Biaxial strain in the (001) plane required for a target mean nearest-neighbour distance in MgAg3 (Cu3Au type)

We want to find the biaxial strain in the (001) plane that brings the mean nearest-neighbour distance of MgAg3 (Cu3Au type) to 2.9038 Å, within 0.0050 Å. The mean nearest-neighbour distance is calculated with r2SCAN, using the unnamed code. Only the settings -2.4, -1.6, -0.8 and 0 % can be used for the calculations.

We start at −2.4 %, which gives 2.8433 Å. The value so far is too low. Since stretching a crystal usually moves its atoms apart, the next run moves to −0.8 %, which gives 2.8899 Å. From the last two runs, a linear estimate places the target near −0.32 %. The run at 0 %, the nearest available setting, gives 2.9133 Å. No available setting meets the tolerance. The target of 2.9038 Å lies between the results for the neighbouring settings −0.8 % and 0 %, but neither result is close enough. The nearer one is 0 %, at 2.9133 Å. A straight line between the two results reaches 2.9038 Å at about −0.32 %.

The table below lists every run described above, in the order in which they were carried out.

| strain (%) | mean nearest-neighbour distance (Å) |
|---|---|
| −2.4 | 2.8433 |
| −0.8 | 2.8899 |
| 0 | 2.9133 |